Here the task is to find, among 9 crystals that contain zirconium, a crystal with a band gap of 2.2 eV, within 0.2 eV. The band gap is calculated in GPAW with HSE06@PBE, candidate by candidate. The crystal structures had been relaxed beforehand with PBE. For all candidates, the mean atomic mass is known beforehand. It is listed below.

| candidate | structure | mean atomic mass (u) |
|---|---|---|
| ZrHfS4 | Pmmn | 66.33 |
| KLaZr2O6 | Fm-3m | 45.64 |
| ZrSn3O8 | I-42m | 47.95 |
| BaZrAg2Te4 | Cmm2 | 119.34 |
| ZrHfGe2O8 | I-4m2 | 45.25 |
| Sr2ZrHfO6 | P4/mbm | 54.09 |
| Zr2Pt2SiGe | R3m | 112.22 |
| Zr3HfS8 | I-42m | 59.05 |
| Zr3HfSe8 | Pmm2 | 90.33 |

Since earlier results for crystals that contain zirconium mostly pair a higher mean atomic mass with a smaller band gap, the candidates are chosen accordingly.

The calculation for the first candidate, Zr3HfSe8, yields 1.3 eV.

The result is too low. The next candidate therefore has a lower mean atomic mass: ZrHfS4, at 66.33 u, which gives 1.8 eV.

By a linear estimate, a mean atomic mass of about 47.13 u should meet the target. Among the remaining crystals, ZrSn3O8 lies nearest with 47.95 u. Its result is 3.1 eV.

A straight line through the last two results puts the target at a mean atomic mass of about 60.67 u. Among the crystals left, Zr3HfS8 comes nearest, with 59.05 u, and it gives 2.1 eV.

The result agrees with 2.2 eV within the tolerance, which identifies this crystal as the one sought.